Here is our question. Which of 10 films that contain aluminium has a band gap of 1.379 eV, within 0.080 eV? We calculate the band gap for one candidate at a time, using PBEsol in VASP.

Earlier calculations give the mean nearest-neighbour distance of each candidate. The table below lists these values.

| candidate | crystal structure | film | mean nearest-neighbour distance (Å) |
|---|---|---|---|
| NbAl2WSi2(100) | – | 8 Å, Al at the surface | 2.6084 |
| AlAg4(10-11) | R-3m | 10.0 Å | 2.7252 |
| AlGa2AsP2(11-20) | P3m1 | 7.8 Å | 2.3499 |
| MgAlInO4(11-20) | R3m | 8.2 Å | 1.9140 |
| ScAlN2(010) | Cm | 10.2 Å | 1.9096 |
| AlCu(110) | P4/mmm | 4.0 Å | 2.5114 |
| Al2GaNi2(11-20) | P3m1 | 4.0 Å | 2.4029 |
| Al2PN(11-20) | P3m1 | 5.2 Å | 1.9666 |
| Al3In2AsP4(100) | Imm2 | 4.0 Å | 2.3547 |
| AlIn4Sb5(100) | Imm2 | 9.1 Å | 2.7561 |

For films that contain aluminium, a larger mean nearest-neighbour distance mostly goes with a smaller band gap. Earlier results show this. It helps us pick the next candidate. Our first choice is NbAl2WSi2(100). For it we obtain 0.000 eV. This result is too low. So we pick a crystal with a smaller mean nearest-neighbour distance. We choose MgAlInO4(11-20), whose mean nearest-neighbour distance is 1.9140 Å. It gives 1.896 eV. The target is lower than this. We move to a crystal with a larger mean nearest-neighbour distance. That is Al2PN(11-20), at 1.9666 Å. The result is 1.367 eV. That is a match. The crystal meets the target of 1.379 eV, and the search ends after three runs.